The search covers 11 crystals that contain gallium. Sought: a Young's modulus of 101 GPa within 10 GPa, calculated with PET-MAD-S 1.6 in UPET, one candidate per run.

Candidates and their volume per atom from prior calculations:

```
candidate,structure,volume per atom (Å³)
AlGa4P4N,Cm,18.148
AlGaW2B2,C2/m,11.493
GaBBi2,P3m1,26.227
Ga3In2As3N2,C2,19.330
Ga4Te2Se3S,Cm,28.169
AlGa2As2P,P3m1,22.001
Ga6SbPTe4,C2/m,23.326
Ga2In2SbAsP2,P1,25.618
Al2Ga5N7,R-3m,9.059
GaIn4P5,Imm2,24.544
Al2GaInSb4,P1,30.641
```

Earlier results for crystals that contain gallium show that a larger volume per atom mostly goes with a lower Young's modulus. This guides the choice of the next candidate.

For GaIn4P5, calculated first, the result is 87 GPa.

Being below the target, this result points to a crystal with a smaller volume per atom. Ga6SbPTe4, whose volume per atom is 23.326 Å³, gives 76 GPa.

Ga6SbPTe4 does not follow the rule of thumb: its result is further from the target. Other factors besides the volume per atom play a part. Since the value is below the target, AlGa2As2P follows, with its smaller volume per atom of 22.001 Å³. It gives 106 GPa.

The target was 101 GPa, and this crystal meets it. Search stopped after three runs.